Finding a crystal with a chosen band gap among crystals of three elements

Which of 8 crystals of three elements has a band gap of 1.64 eV, within 0.07 eV? The band gap is calculated for one candidate at a time with PBEsol in the unnamed code.

The candidates and their known mean atomic mass are as follows:

```json
[
  {"candidate": "AlIn2Sb3 (Imm2)", "mean atomic mass (u)": 104},
  {"candidate": "Zn3HgS4 (P3m1)", "mean atomic mass (u)": 66},
  {"candidate": "EuZn2Sb2 (P-3m1)", "mean atomic mass (u)": 105},
  {"candidate": "Si3GeC4 (P3m1)", "mean atomic mass (u)": 26},
  {"candidate": "SiPbO4 (F-43m)", "mean atomic mass (u)": 50},
  {"candidate": "GaIn5N6 (P3m1)", "mean atomic mass (u)": 61},
  {"candidate": "NbNi2Si2 (I4/mmm)", "mean atomic mass (u)": 53},
  {"candidate": "Hf3TiO8 (Cmmm)", "mean atomic mass (u)": 59}
]
```

In earlier results for crystals of three elements, mean atomic mass and band gap have mostly moved in opposite directions, a higher mean atomic mass going with a smaller band gap. This helps decide which candidate to try. For the first candidate, GaIn5N6, the result is 0.00 eV. Too low, so Si3GeC4 is tried next, with a lower mean atomic mass of 26 u. Its result is 1.70 eV. This is the crystal the search was looking for, found after two runs.